We ask at which biaxial strain in the (0001) plane the strain normal to the plane of AlInO3 (P6_3/mmc) reaches 0.664 %, within 0.100 %. r2SCAN calculations in VASP 6.6.1 answer this. Calculations are available only at -1.5, -0.75, +0.75 and +1.5 %.

The search begins at −1.5 %, with a result of 1.280 %.
So far the value is too high. The next setting is −0.75 %, chosen because a crystal that is stretched in a plane usually gets thinner across it. It gives 0.644 %.
The result lies within the tolerance. The search ends after two runs.